**A screen of crystals that contain niobium for a chosen maximum zone-centre phonon frequency without LO shift**

Using VASP with PBE, we go through 13 crystals that contain niobium, one at a time, to find a maximum zone-centre phonon frequency without LO shift of 368.7 cm⁻¹ within 20.0 cm⁻¹.

Here is the volume per atom of each candidate, as found in earlier calculations.

| candidate | volume per atom (Å³) |
|---|---|
| Li2NbBiO6 (R-3) | 11.58 |
| Nb2Mn (P-3m1) | 15.61 |
| Ta2NbCo9 (P4/mmm) | 11.98 |
| YNbO4 (P-4m2) | 11.72 |
| NbAu3Se4 (P-43m) | 28.72 |
| TaNbGe (P3m1) | 18.37 |
| NbAlRu2 (P4/mmm) | 14.78 |
| NbW2 (I4/mmm) | 16.70 |
| NbCo2Ni (P4/mmm) | 12.60 |
| LiNbO3 (P4mm) | 12.87 |
| Nb3Au (Pm-3n) | 17.89 |
| ZrNbN2 (P-6m2) | 11.37 |
| LiNbO3 (R3m) | 12.68 |

We let earlier results for crystals that contain niobium guide the choice. In those, the ones with a larger volume per atom mostly have a lower maximum zone-centre phonon frequency without LO shift.

1. Our first calculation is for TaNbGe, and it gives a maximum zone-centre phonon frequency without LO shift of 268.4 cm⁻¹.
2. Too low. We move to NbW2, whose volume per atom is smaller at 16.70 Å³, and get 244.6 cm⁻¹.
3. The rule of thumb does not hold for NbW2, whose result moved away from the target. Other factors besides the volume per atom matter, so we carry on. We need to go up, so we try a smaller volume per atom: NbAlRu2 at 14.78 Å³, which gives 360.5 cm⁻¹.

That meets the target of 368.7 cm⁻¹, and this crystal is the one we were after.